**Effective electron mass among crystals of space group Cm that contain oxygen**

This entry searches 14 crystals of space group Cm that contain oxygen for an effective electron mass of 0.26 mₑ, allowing a deviation of 0.03 mₑ. Each candidate is calculated separately with r2SCAN in VASP 6.6.1.

The table below gives, for each candidate, the band gap obtained in earlier calculations.

```
candidate     band gap (eV)
Mg3Zn3Cd2O8             1.0
Mg2SiSnO6               2.8
ScIn3O6                 2.4
ScTa2InO8               3.5
AlGaIn2S5O              1.0
LaLu5Al2O12             4.6
Zn5CdO6                 0.9
LuScTa2O8               4.2
HfTi3O8                 2.7
Al2Ga2SiO8              4.1
La2SiGeO7               4.9
ZnSiO3                  1.4
Mg2ZnCd2HgO6            0.6
In4Te5O                 1.0
```

For crystals of space group Cm that contain oxygen, previous results indicate that the effective electron mass is mostly larger where the band gap is larger. The choice of the next candidate is based on this trend.

The search begins with LuScTa2O8. Its effective electron mass is calculated to be 1.00 mₑ.

Since the value is too high, Mg2ZnCd2HgO6 is calculated next, its band gap (0.6 eV) being smaller. The result is 0.18 mₑ.

Since the value is too low, Mg3Zn3Cd2O8 is calculated next, its band gap (1.0 eV) being larger. The result is 0.27 mₑ.

This crystal therefore meets the requirement, and the search ends.